### Finding the pressure that gives BN (Fmm2) a set density

We calculate the density of BN (Fmm2) with rev-vdW-DF2 in VASP at several values of the pressure until it equals 2.41 g/cm³ within 0.01 g/cm³. The available settings are 0, 1, 2 and 4 GPa, and no others.

Start at 0 GPa, which gives 2.30 g/cm³. Value too low. Since pressure raises the density, next: 1 GPa, giving 2.36 g/cm³.

A linear estimate puts the target at about 1.8 GPa, so 2 GPa is next and gives 2.41 g/cm³. This is within the tolerance of the target, so the search ends.